The in-plane stress of NbMoN2 (P-6m2) is to be brought to 6.11 GPa, within 1.00 GPa, by choosing the biaxial strain in the (0001) plane. The calculations use Quantum ESPRESSO with PBE. Calculations can be done at -2, -1, +1 and +2 % and at no other setting.

The first run, at -2 %, gives -13.73 GPa. It is known that more stretching needs more tensile stress. With the current value too low, the search continues at +1 %, which yields 6.32 GPa. The result lies close enough to 6.11 GPa, so the search stops after two runs. To reach exactly 6.11 GPa, the setting would need to be about +0.97 %, as interpolation between runs shows.